The goal is the biaxial strain in the (10-10) plane that brings the mean nearest-neighbour distance of Li4GaAu2Pb (R3m) to 2.663 Å, with a tolerance of 0.002 Å. The runs use PBE in VASP 6.6.1. We can run calculations only at -3, -2, -1 and 0 %.

The search begins at -1 %, with a result of 2.679 Å.

The value so far is too high. Since stretching a crystal usually moves its atoms apart, the search moves to -3 %, which gives 2.649 Å.

A linear estimate from the last two runs puts the target near -2.1 %. We run at -2 %, the closest available setting, and obtain 2.664 Å.

With the result inside the tolerance around the target of 2.663 Å, the search finishes after three runs.